### Finding the biaxial strain in the (0001) plane that gives Zn7Se3S4 (R3m) the wanted density

To find out at which biaxial strain in the (0001) plane the density of Zn7Se3S4 (R3m) equals 4.741 g/cm³ within 0.008 g/cm³, a series of PBEsol runs was made in VASP 6.6.1. Runs exist for -0.8, 0, +0.8 and +1.6 % and for no other settings.

Starting at +1.6 %, we get 4.646 g/cm³. The value so far is too low. Since stretching a crystal usually lowers its density, the next setting to try is 0 %, which gives 4.746 g/cm³. That counts as a match for the target, and the search ends here after two runs. Between the runs, an interpolated estimate for exactly 4.741 g/cm³ is about +0.080 %.